We want to find the biaxial strain in the (100) plane at which NiAg5Sn2 (Pm) has a density of 10.147 g/cm³, within 0.005 g/cm³. The runs are done with PBEsol, using VASP. We should keep in mind that runs can only be made at the following settings: -0.5, 0, +0.5 and +1 %.

The first calculation is done at 0 %. It gives 10.113 g/cm³. The value so far is too low. Since stretching a crystal usually lowers its density, the next setting should lie on the side this indicates, and so we take −0.5 %, which gives 10.146 g/cm³. This result is within the tolerance, so the search is finished.